Among 11 crystals of space group R3m, the question is which has a band gap of 3.7 eV, within 0.2 eV. To answer it, candidates are calculated in turn with B3LYP in the unnamed code. All structures were first relaxed with PBEsol. Only then were the listed properties calculated, with a different method. The mean atomic mass of each candidate is already known and is listed in the table below.

```
candidate,mean atomic mass (u)
CdPb3Te2Se2,143.39
GaInSbP,84.32
GaInSb2,107.02
LaN3O6,27.69
MgPb3Te2Se2,132.38
Sn4TeSeS6,72.81
ZnS,48.72
Ga2In3As2P3,72.67
Y2Al2InN5,41.66
ZnPb3Te2Se2,137.52
MgGaInO4,38.98
```

Within crystals of space group R3m, the band gap has mostly been smaller where the mean atomic mass is higher, according to earlier results. This rule, limited to crystals of space group R3m, steers the choice of candidates.

The search starts with GaInSb2, which gives 0.0 eV.

The result falls short, and the next choice is LaN3O6, whose mean atomic mass of 27.69 u is lower. It yields 4.4 eV.

The last two points, on a straight line, reach the target at a mean atomic mass near 40.31 u. The nearest candidate still untried is MgGaInO4 (38.98 u), which gives 4.0 eV.

A linear estimate through the last two results gives a mean atomic mass of about 47.45 u. Next is ZnS, with 48.72 u, the closest among the remaining candidates. The result is 3.8 eV.

This is close enough to 3.7 eV, so this crystal is the answer to the search.